At which biaxial strain in the (010) plane does the minimum direct gap of WMoO6 (Pmn2_1) reach 2.31 eV, within 0.02 eV? Calculations with LDA in SIESTA answer this. The crystal structures were relaxed beforehand with a different method, r2SCAN+rVV10. Runs are possible only at -1, 0, +1 and +2 %.

The calculation at 0 % comes first. It gives 2.22 eV.
The result is too low. To find which way to go, the next run is at +1 %. It gives 2.32 eV.
Result: +1 % gives 2.32 eV. This is close enough to 2.31 eV. In total, two runs were made.
Between the runs, the value would be exactly 2.31 eV at about +0.90 %.